Setting the lattice parameter c of ScAuGe (P6_3mc) through the pressure

At which pressure does the lattice parameter c of ScAuGe (P6_3mc) reach 6.524 Å, within 0.020 Å? PBE calculations in GPAW 26.7.0 answer this. Calculations are available only at the following settings: 0, 5, 10 and 15 GPa.

At 0 GPa, the first run yields 6.914 Å. The value so far is too high. Since pressure usually shortens the lattice parameters, the next run uses 5 GPa, which gives 6.758 Å. The change was in the right direction but too small. Going on to 10 GPa gives 6.629 Å. By a linear estimate, the target lies at about 14.1 GPa. The next run uses the nearest available setting, 15 GPa, and gives 6.516 Å. The result meets the target of 6.524 Å within the tolerance, so no further run is needed. The search took four runs.